For Mg3BN3 (P4/mmm), the task is to locate the biaxial strain in the (001) plane that gives a minimum direct gap of 1.025 eV, with a tolerance of 0.020 eV. The runs are done with rSCAN in Quantum ESPRESSO 7.5. The atomic positions and cell shapes had already been relaxed with r2SCAN before the present calculations. We cannot choose the setting freely, because runs are possible only at -2, -1, 0, +1 and +2 %.

We start at -2 % and obtain 1.109 eV. Since the first run, made at the end of the range, gave a value that was too high, every setting that could lower it lies on the same side. We take 0 % next and find 0.940 eV. A straight line through the last two runs reaches the target at about -1.0 %. The nearest setting available is -1 %, which gives 1.026 eV. Since this lies within the tolerance, no further runs are needed. In total the search took three runs.